At which biaxial strain in the (0001) plane does the volume per atom of C (R-3m) come to 9.106 Å³, within 0.050 Å³? This is found out here by a series of calculations with rev-vdW-DF2, carried out in Quantum ESPRESSO. Calculations can be run only at the following settings: -2.4, -1.2, 0, +1.2 and +2.4 %.

The search is started at 0 %, where 8.877 Å³ is obtained. So far the result is too low. It is known that stretching a crystal usually gives it more volume. Accordingly, +2.4 % is tried next, and 9.369 Å³ is obtained. The next setting is found with a straight line through the last two runs, which meets the target at about +1.1 %. At +1.2 %, the nearest setting available, a value of 9.122 Å³ is obtained. The result is close enough to the target, 9.106 Å³, and no further runs are needed. In total, three runs were made.